Finding a crystal of chosen formation energy among crystals of space group I4/mmm

This brief searches 10 crystals of space group I4/mmm for a formation energy of -2.05 eV/atom within 0.07 eV/atom. Candidates are calculated one by one with PBEsol in VASP 6.6.1.

For each candidate, the mean nearest-neighbour distance from earlier calculations is as follows.

| candidate | mean nearest-neighbour distance (Å) |
|---|---|
| Hf2Mo3N5 | 2.1329 |
| HfPd2Si2 | 2.4562 |
| Nb2S5 | 2.3134 |
| Sr2Fe2S2OF2 | 2.3048 |
| Mg2ZnP2 | 2.3679 |
| Cu2Rh | 2.5385 |
| Ca2Zr2Ni3O8 | 2.0136 |
| CsLi2CuO2 | 2.1255 |
| Cs5Sr2Sb3 | 3.6776 |
| CeNi2Ge2 | 2.5047 |

The choice is guided by earlier results for crystals of space group I4/mmm: where the mean nearest-neighbour distance is larger, the formation energy is mostly higher too.

The search starts with CsLi2CuO2, which gives -1.25 eV/atom. Too high, so the search moves to a smaller mean nearest-neighbour distance and takes Ca2Zr2Ni3O8, with 2.0136 Å. The result is -2.04 eV/atom. The search ends with this crystal, which meets the target after two runs.